Calculations with PET-MAD-S 1.6 in UPET are used to determine the biaxial strain in the (001) plane at which Al2CuRh (P4mm) reaches a mean nearest-neighbour distance of 2.4721 Å, allowing a deviation of 0.0030 Å. Calculations are available only at -2, -1, 0, +1 and +2 %, so the answer can be given only in terms of these settings.

At 0 %, the initial run produces 2.4991 Å. It is established that stretching a crystal usually moves its atoms apart. As the value found up to this point is too high, the search continued at -1 %, where the calculation gave 2.4852 Å. A linear estimate from the two latest runs gives about -1.9 % for the target, and the nearest available setting, -2 %, produces 2.4721 Å. The result is thus within the tolerance, which concludes the search after three runs.